Calculations with HSE06 in PySCF 2.15.1 are used to find the biaxial strain in the (0001) plane that brings the minimum direct gap of MoTeSe (P-6m2) to 0.88 eV within 0.01 eV. The geometries were taken from an earlier relaxation with PBE+D3(BJ). Calculations are available only at the following settings: 0, +0.5, +1 and +1.5 %.

The first run, at 0 %, gives 1.06 eV. With the first run at the limit of the range giving too high a value, the remaining settings all lie on one side of it. Of these, +0.5 % is taken next. The result is 1.00 eV. The linear estimate based on the last two runs is approximately +1.50 %. The closest setting that can be used is +1.5 %, and it yields 0.88 eV. The target of 0.88 eV is met at +1.5 %, with 0.88 eV, after three runs.

The table below lists each run described above, in the order performed.

| strain (%) | minimum direct gap (eV) |
|---|---|
| 0 | 1.06 |
| 0.5 | 1.00 |
| 1.5 | 0.88 |